## Matching a set band gap among crystals of space group C2

Which of 10 crystals of space group C2 has a band gap of 5.71 eV, within 0.20 eV? The band gap is calculated with LDA in Quantum ESPRESSO, one candidate at a time. Before these calculations, each structure was relaxed with PBEsol. Each candidate's mean atomic mass is known beforehand, as listed below.

```
candidate	mean atomic mass (u)
InAu4Sn	170.2
ScGaSi2O7	25.7
Ga3AsP2O12	29.9
SiO2	20.0
Ge2SnO6	40.0
Al4N3F3	20.7
Si3GeO8	23.7
Li4YNbO6	25.5
Te11Se	123.5
Ga2In8As8PN	85.1
```

Among crystals of space group C2, a higher mean atomic mass has mostly gone with a smaller band gap in earlier results, and the choice follows this.

For Ge2SnO6, the first candidate, the result is 2.51 eV. That is too low, so a crystal with a lower mean atomic mass is next: Al4N3F3, at 20.7 u. It gives 2.95 eV. Too low. Next comes SiO2, with a lower mean atomic mass of 20.0 u, giving 5.64 eV. This is the crystal the search was for, and no further candidate is checked.